Goal: find, among 13 films with (001) faces that contain oxygen, a crystal with an electron affinity of 4.013 eV, within 0.200 eV. We run PBEsol in GPAW 26.7.0 on one candidate at a time.

For each candidate, the band gap is already known from earlier calculations, as shown in the table.

| candidate | crystal structure | film | band gap (eV) |
|---|---|---|---|
| SnO2(001) | Pbcn | 7.9 Å | 0.74 |
| HfTiTeO3(001) | – | 7 Å, Te at the surface | 0.49 |
| HfO2(001) | I4_1/amd | 5.2 Å | 3.92 |
| CdSnO3(001) | C2/m | 14.1 Å | 0.90 |
| Ge2SnO6(001) | C2/c | 8.0 Å | 1.06 |
| SiO2(001) | P4_12_12 | 8.7 Å | 3.62 |
| LaBiO4(001) | C2/c | 6.2 Å | 0.85 |
| ZrTiO4(001) | I4_1/a | 10.4 Å | 3.06 |
| CsReO4(001) | I4_1/amd | 11.0 Å | 4.29 |
| TaInO4(001) | P2/c | 10.3 Å | 2.75 |
| HfTiO4(001) | P2_1 | 15.1 Å | 2.62 |
| BaO2(001) | I4/mmm | 10.1 Å | 2.15 |
| RbSO2F(001) | P2_1/m | 6.8 Å | 4.42 |

Looking at earlier results for films with (001) faces that contain oxygen, we see that a larger band gap usually comes with a smaller electron affinity. That tells us where to look. We start with CdSnO3(001), and its electron affinity comes out at 6.080 eV. The value being too high, the search turns to TaInO4(001), which has a larger band gap (2.75 eV). Its calculated value is 4.022 eV. So the search stops here: this crystal is the one, found after two runs.